The aim is to find the thickness of a film with (001) faces at which the minimum direct gap of LaYO3 (C2/m) reaches 3.69 eV, within 0.01 eV, using vdW-DF-C09 calculations in SIESTA. Before these calculations, all structures were relaxed with LDA. Runs are possible only at the following settings: 5.7, 11.4, 17.2 and 22.9 Å.

The search begins at 11.4 Å, which gives 3.85 eV.
The result lies above the target. To find out which way to move, a second run is made at 17.2 Å, giving 3.73 eV.
The last change moved toward the target without reaching it, and 22.9 Å, further on, gives 3.69 eV.
That is close enough to 3.69 eV, and the search stops after three runs.